Reaching a target band gap in CdTe (wurtzite) by adjusting the thickness of a film with (10-10) faces

Which thickness of a film with (10-10) faces gives CdTe (wurtzite) a band gap of 2.15 eV, within 0.03 eV? Calculations with r2SCAN, carried out in the unnamed plane-wave code, settle this. No settings other than 4, 8.1, 12.1 and 16.2 Å can be run.

The first setting tried is 12.1 Å. It gives 1.67 eV. Since the value is too low and one run gives no trend, a further run follows at 8.1 Å. It gives 1.81 eV. The value moved toward the target but did not reach it. A run further along, at 4 Å, gives 2.16 eV. This result is within the tolerance. No further run is needed.